### The biaxial strain in the (10-10) plane at which InGaZnO4 (R3m) reaches a target mean nearest-neighbour distance

At which biaxial strain in the (10-10) plane does the mean nearest-neighbour distance of InGaZnO4 (R3m) come to 1.9697 Å, within 0.0007 Å? We determine this with PET-OMAD-S+D3(BJ) in UPET 0.3.1. Calculations are possible at -1, -0.5, 0, +0.5 and +1 % and at no intermediate or further settings.

The search begins at +0.5 %, where the result is 1.9763 Å. The current result is too high. It is known that stretching a crystal usually moves its atoms apart. The search accordingly steps to -0.5 %, where the value becomes 1.9694 Å. The value falls within the tolerance, and the search concludes here.